Which of 15 crystals that contain cadmium has a minimum direct gap of 3.582 eV, to within 0.100 eV? The minimum direct gap is calculated with PBE0 in VASP 6.6.1, one candidate at a time. It should be borne in mind that the atomic positions and cell shapes come from a prior relaxation with PBEsol. The known mean atomic masses of the candidates are these.

| candidate | structure | mean atomic mass (u) |
|---|---|---|
| Cd2TeS | P3m1 | 96.1 |
| Zn3CdSiSnO8 | R3m | 41.7 |
| MgCd2TeS2 | P3m1 | 73.5 |
| CdTiO3 | Pnma | 41.7 |
| Cd6TeS5 | P31m | 80.2 |
| Mg2Cd2SeS3 | P3m1 | 56.1 |
| Cd4Te3S | Pmm2 | 108.1 |
| Cd3Te2Se | Imm2 | 111.9 |
| ZnCdSe2 | P3m1 | 83.9 |
| MgCdTe2 | P3m1 | 98.0 |
| Ga2CdSe4 | I-4 | 81.1 |
| Mg3Cd3P4 | P-42m | 53.4 |
| HgCdTe2 | R3m | 142.1 |
| SrHf2CdO6 | Fm-3m | 65.3 |
| Cd2As2O7 | C2/m | 44.2 |

We are guided by earlier results for crystals that contain cadmium: within this group, a higher mean atomic mass mostly goes with a smaller minimum direct gap.

1. For the first candidate, Cd6TeS5, we obtain a minimum direct gap of 2.578 eV.
2. Too low, so a lower mean atomic mass is wanted. We take Mg3Cd3P4 (53.4 u), which yields 1.939 eV.
3. The result for Mg3Cd3P4 moved away from the target, against the rule of thumb, so the mean atomic mass is not all that counts. The search goes on. To bring the value up, we move to Zn3CdSiSnO8, whose mean atomic mass of 41.7 u is lower. Its result is 3.563 eV.

With this result we have found the crystal sought, and the search ends.